Using PBEsol in GPAW, the formation energy of 10 crystals of space group Cmmm is calculated one at a time until one comes to 0.533 eV/atom, within 0.070 eV/atom.

For every candidate the mean atomic mass is already available, as shown in the following table.

```
candidate    mean atomic mass (u)
VCoO4                          29
MgCdF4                         35
TiIr3O8                        63
Fe7Ni                          56
TiRuS4                         46
MnPt7                         178
TiSnS4                         49
AgAsF4                         43
CoAg                           83
Cs2Ge2BrCl5                    67
```

Among crystals of space group Cmmm, a higher mean atomic mass has mostly gone with a higher formation energy in earlier results. That helped decide which candidate to try. Starting with Fe7Ni, the result was 0.014 eV/atom. The value is too low, so the next choice was CoAg, whose mean atomic mass is higher at 83 u. It came out at 0.500 eV/atom. Since that is close enough to 0.533 eV/atom, this crystal is the one the search was meant to find, and the search ends after two runs.